**Setting the biaxial strain in the (0001) plane to obtain a given density for AlAuTe2 (P3m1)**

The aim is to find the biaxial strain in the (0001) plane that brings the density of AlAuTe2 (P3m1) to 6.549 g/cm³ within 0.010 g/cm³. We calculate this with MACE-MPA-0 in MACE. We compute this quantity only at -3.6, -2.4, -1.2 and 0 %.

Starting at 0 %, we obtain a value of 6.255 g/cm³. Because stretching a crystal usually lowers its density and the present value is too low, we choose -2.4 % as the next setting. It gives 6.460 g/cm³. Drawing a straight line through the two latest results places the target at about -3.4 %. At the nearest setting, -3.6 %, we find 6.552 g/cm³. With this value inside the tolerance around the target of 6.549 g/cm³, the search concludes.